We want the strain along [110] under uniaxial stress that brings the density of Zr3GeO8 (I-42m) to 5.880 g/cm³, allowing 0.004 g/cm³ either way. Calculations with PBE in Quantum ESPRESSO 7.5 settle this. Calculations are only available at the following settings: -2, -1, 0, +1 and +2 %.

Our first run is at −2 % and gives 5.899 g/cm³.
The value so far is too high. Since stretching a crystal usually lowers its density, the next setting to try is 0 %, which gave 5.859 g/cm³.
Drawing a straight line through the last two results puts the target at about −1.0 %. We run at −1 %, the closest setting available, and get 5.879 g/cm³.
We have our answer: −1 %, with a result of 5.879 g/cm³. That took three runs.

All of the runs mentioned above are gathered in the following table, in the order they were made.

| strain (%) | density (g/cm³) |
|---|---|
| −2 | 5.899 |
| 0 | 5.859 |
| −1 | 5.879 |